Consider 11 crystals of three elements. Using PET-OMat-S in UPET 0.3.1, we calculate the mean nearest-neighbour distance candidate by candidate until one reaches 1.97 Å within 0.03 Å.

The table below gives the mean atomic mass of each candidate, which is known in advance.

```
candidate,structure,mean atomic mass (u)
Zr3Zn2Ag3,Pmm2,91.01
KCu4S3,P4/mmm,48.68
Al3In2P5,R3m,46.55
Fe2Ni3O5,R-3m,36.78
TiPt4Mo,F-43m,154.02
Ga2InN3,I-4m2,49.38
Sc5Al2N7,C2/m,26.91
Hg5SeS4,Cm,121.02
ScCrH2,Pmmm,24.74
NaCuSe,P4/nmm,55.17
TaNbO4,P2_1/c,56.31
```

Earlier results give a useful hint here. For crystals of three elements, a higher mean atomic mass mostly goes together with a larger mean nearest-neighbour distance, so we can use the mean atomic mass of each candidate to guide the choice. The first candidate is KCu4S3, and its mean nearest-neighbour distance comes out as 2.46 Å. This is too high, so we turn to a crystal with a lower mean atomic mass: ScCrH2, whose mean atomic mass is 24.74 u. It gives 1.81 Å. A straight line through the last two results puts the target at a mean atomic mass of about 30.63 u. Of the candidates left, Sc5Al2N7 comes nearest with 26.91 u, and it gives 2.16 Å. We now check whether any candidate remains worth computing. The results collected so far, interpreted through the rule that guided the search, indicate that the wanted crystal has a mean atomic mass between 24.74 u and 26.91 u. Among the untried candidates there is none with a mean atomic mass in that range, so the search for 1.97 Å ends here after three runs. The closest value we reached was 1.81 Å, belonging to ScCrH2.